The aim is to identify, among 11 crystals that contain tungsten, one with a formation energy of -2.306 eV/atom within 0.090 eV/atom. The candidates are calculated one after the other with r2SCAN in VASP 6.6.1.

The mean nearest-neighbour distance of each candidate is known from earlier calculations and is listed in the table below.

<table>
<tr><th>candidate</th><th>structure</th><th>mean nearest-neighbour distance (Å)</th></tr>
<tr><td>WTeO6</td><td>P2/m</td><td>1.8937</td></tr>
<tr><td>NbWSiGe</td><td>Pmm2</td><td>2.5700</td></tr>
<tr><td>VWO5</td><td>I4mm</td><td>1.8174</td></tr>
<tr><td>ZrHfW2Mo2</td><td>Imm2</td><td>2.8328</td></tr>
<tr><td>NbWMoSi6</td><td>I4mm</td><td>2.6141</td></tr>
<tr><td>W3Mo2</td><td>C2/m</td><td>2.7389</td></tr>
<tr><td>WMoN2</td><td>P-3m1</td><td>2.1780</td></tr>
<tr><td>WSe2</td><td>P4_2/mnm</td><td>2.4998</td></tr>
<tr><td>NiWPb2O6</td><td>Fm-3m</td><td>2.1153</td></tr>
<tr><td>Sr2MgWO6</td><td>P4/mbm</td><td>2.0554</td></tr>
<tr><td>V2W2Si5Ge3</td><td>Pm</td><td>2.5635</td></tr>
</table>

For crystals that contain tungsten, a larger mean nearest-neighbour distance has mostly been found to go with a higher formation energy in earlier results, and the choice of the next candidate is guided accordingly. The calculation is first performed for NiWPb2O6, yielding a formation energy of -1.721 eV/atom. This result is too high, so a crystal with a smaller mean nearest-neighbour distance is taken next: WTeO6, with a mean nearest-neighbour distance of 1.8937 Å. It gives -1.615 eV/atom. Against the expectation from the rule of thumb, the value for WTeO6 lies further from the target. It follows that the mean nearest-neighbour distance is not all that matters, and further candidates are examined. Since the value exceeds the target, a candidate with a smaller mean nearest-neighbour distance is chosen, namely VWO5 (1.8174 Å). The calculation yields -2.246 eV/atom. With this, the crystal that was sought has been found.